Among 13 crystals of space group P3m1, we look for one with an elastic constant C44 of 32 GPa within 8 GPa, calculating candidates one at a time with PET-OMat-S in UPET 0.3.1.

The table lists the volume per atom of each candidate from previous calculations.

```
candidate   volume per atom (Å³)
Al3GaIn2P6                22.631
CaZnCd2O4                 16.128
TiTa2AlCo8                12.315
HfCrWN3                   10.219
CdSnSb2                   36.492
AlIn2P3                   24.452
InNi3AuBi                 16.035
LaBiS3                    26.538
Cd2TeS                    31.042
AlCoPt                    13.584
Zr2WMo3N6                 10.794
TiTaVC3                   10.168
ScAlIn2As4                27.876
```

For crystals of space group P3m1, earlier results indicate that the elastic constant C44 is mostly lower where the volume per atom is larger. This guides the choice.

1. We start with Cd2TeS, whose elastic constant C44 comes out as 11 GPa.
2. Being too low, the result calls for a smaller volume per atom. ScAlIn2As4, with 27.876 Å³, gives 14 GPa.
3. Since the result is too low, we turn to a smaller volume per atom and take LaBiS3 (26.538 Å³). It gives 23 GPa.
4. This is too low, so a crystal with a smaller volume per atom follows: AlIn2P3 (24.452 Å³), which gives 32 GPa.

The target is met by AlIn2P3, at 32 GPa, after four runs.